Among 9 crystals of space group P3m1 that contain sulfur, one with a minimum direct gap of 2.26 eV ± 0.06 eV is to be found. HSE06 calculations in VASP 6.6.1 are made for one candidate at a time. The calculations were done on structures that had previously been relaxed with PBE. Known values of mean atomic mass for all candidates are given in the following table.

| candidate | mean atomic mass (u) |
|---|---|
| CdHg2S3 | 102 |
| Zn2CdHgS4 | 72 |
| Cd3HgSe2S2 | 95 |
| ZnCd3Hg2Se5S | 103 |
| MgCdS2 | 50 |
| ZnHgTeS | 106 |
| Zn5CdSe3S3 | 64 |
| Cd8Te3Se4S | 102 |
| ZnHg2S3 | 94 |

Among crystals of space group P3m1 that contain sulfur, a higher mean atomic mass has mostly been found together with a smaller minimum direct gap in earlier results. The choice of the next candidate was guided by this.

1. For ZnHgTeS, the first candidate, a minimum direct gap of 0.50 eV is calculated.
2. Too low a value is found, so the search moves to a lower mean atomic mass. For Zn5CdSe3S3, with 64 u, 2.23 eV is obtained.

With this, the sought crystal is found, and no further candidates were calculated.